The question addressed here is what share of In replaced by Al gives YSc2In2N5 (C2/m) a volume per atom of 11.96 Å³, within 0.09 Å³. It is answered by a sequence of r2SCAN calculations in VASP 6.6.1. Calculations are available only at the following settings: 0, 25, 50, 75 and 100 %.

At 75 %, the initial calculation yields 11.32 Å³. Being too low, this value calls for a second run, since the direction cannot be inferred from one point. At 25 % the result is 12.17 Å³. Since the target falls between the values obtained at 25 % and 75 %, an intermediate setting, 50 %, is tried next. The result is 11.73 Å³. Between the neighbouring settings 25 % and 50 % the result passes the target of 11.96 Å³, but neither setting comes within the tolerance. The setting 25 % gives the closest value, 12.17 Å³. Interpolating linearly, the target would be reached at roughly 37 %.